The aim is to find the pressure at which the density of Al3As2P (Imm2) reaches 3.269 g/cm³, within 0.010 g/cm³. This is determined by calculations with PBE in VASP. Results may be obtained at 0, 1.5, 3 and 6 GPa, but not at intermediate or other settings.

The search begins at 0 GPa, where the result is 3.206 g/cm³. At this stage the result was too low. It is known that pressure raises the density. Accordingly, the search moved to 1.5 GPa, where the calculated value was 3.270 g/cm³. This result lies within the tolerance, and the search ended. Interpolation between the runs places exactly 3.269 g/cm³ at about 1.48 GPa.